The volume per atom of 8 crystals of space group P6/mmm that contain cobalt is calculated one by one with PBE (Quantum ESPRESSO) until one reaches 14.6 Å³ within 0.2 Å³.

Known mean atomic mass for all candidates:

```
candidate  mean atomic mass (u)
HfCo3B2                   62.82
ZrCo3B2                   48.27
LaCo5                     72.26
HfCo3P2                   69.54
CaZrCo10                  60.05
ZnCo                      62.16
FeCoSn2                   88.05
CaMnCo10                  57.03
```

Among crystals of space group P6/mmm that contain cobalt, those with a higher mean atomic mass have mostly had a larger volume per atom in earlier results, so the search uses mean atomic mass as a guide.

First candidate: HfCo3P2. Volume per atom: 12.3 Å³. Below target, so higher mean atomic mass next: FeCoSn2, mean atomic mass 88.05 u, gives 17.7 Å³. Above target. The next candidate, LaCo5, has a lower mean atomic mass of 72.26 u and returns 14.5 Å³. This is the crystal sought. Search closed.